Which of 9 crystals that contain indium has a volume per atom of 32.370 Å³, within 0.300 Å³? Calculations with PBE+D3(BJ) in the unnamed code are run for one candidate at a time.

The mean atomic mass is already known for every candidate. The table below lists it.

| candidate | structure | mean atomic mass (u) |
|---|---|---|
| Al2GaInTeSe3 | Cm | 75.4 |
| LiInI4 | R-3m | 104.9 |
| InB7N8 | P-6m2 | 18.9 |
| ScInTe3 | P3m1 | 108.5 |
| GaIn3Se4 | Cm | 91.3 |
| GaIn3TeSe3 | Cm | 97.3 |
| InSb3Te2Se3S | Cm | 100.4 |
| In6Se5S | Cm | 93.0 |
| InTe | P6_3/mmc | 121.2 |

Earlier results for crystals that contain indium show that a higher mean atomic mass mostly goes with a larger volume per atom. This trend guides the choice of candidates.

First, In6Se5S is examined. Its volume per atom is 28.795 Å³.

Too low a value calls for a higher mean atomic mass. The candidate ScInTe3, with 108.5 u, is calculated next and gives 33.545 Å³.

Fitting a straight line through the last two results points to a mean atomic mass of about 104.7 u. LiInI4 is the closest candidate left, at 104.9 u, and gives 32.210 Å³.

With this result the sought crystal is found. The search is complete.